Which biaxial strain in the (0001) plane gives Al2S3 (R-3c) the strain normal to the plane we want?

Using PBE in SIESTA 5.4.2, we search for the biaxial strain in the (0001) plane at which the strain normal to the plane of Al2S3 (R-3c) equals 0.82 % within 0.20 %. In this exercise, calculations are limited to -3, -1.5, +1.5 and +3 %.

The calculation at +1.5 % comes out at -0.88 %.

So far the value is too low. Since a crystal that is stretched in a plane usually gets thinner across it, the next run uses -1.5 %, which gives 0.90 %.

That is close enough to the target of 0.82 %, and we stop after two runs.

For exactly 0.82 %, interpolating between the runs gives a setting of about -1.37 %.